## Finding the wanted longitudinal speed of sound among crystals that contain silicon

Which of 10 crystals that contain silicon has a longitudinal speed of sound of 6.06 km/s, to within 0.20 km/s? I answer it with PW91 in VASP, one candidate after another. We already have the volume per atom for every candidate from earlier calculations. They are:

```
candidate           volume per atom (Å³)
SiGe (NiAs type)                  18.582
SiSn5 (P-3m1)                     33.887
CrSi2 (P6_222)                    11.953
SiGe (zinc blende)                22.120
SiGeO4 (Cmmm)                      8.919
SiC (rock salt)                    8.372
SiSn2Pb (P-4m2)                   33.811
SiGe5 (P-3m1)                     23.452
HfSiC2 (P-4m2)                    13.247
SiGe (wurtzite)                   22.104
```

Among crystals that contain silicon, a larger volume per atom mostly goes with a lower longitudinal speed of sound, according to earlier results. That guides which candidate I try.

My first calculation is for SiC and gives 11.17 km/s.

Too high, so I move to a larger volume per atom. SiGe5 has 23.452 Å³ and comes out at 5.14 km/s.

Going by a straight line through the last two results, the target lies near a volume per atom of 21.151 Å³. The closest remaining candidate is SiGe (wurtzite), at 22.104 Å³, which gives 6.20 km/s.

This lies within the tolerance, so the search ends with this crystal after three runs.